Calculations with PBEsol in VASP were used to establish the pressure at which Zr5CN4 (R-3m) attained a volume per atom of 11.753 Å³, with a tolerance of 0.010 Å³. The grid of settings comprised 0, 2, 4 and 6 GPa only.

Starting at 4 GPa, we obtained 11.832 Å³.

Because pressure lowers the volume per atom, and the result up to that point was too high, 6 GPa was chosen next. It gave 11.749 Å³.

The value was within the tolerance, and the search was complete after two runs.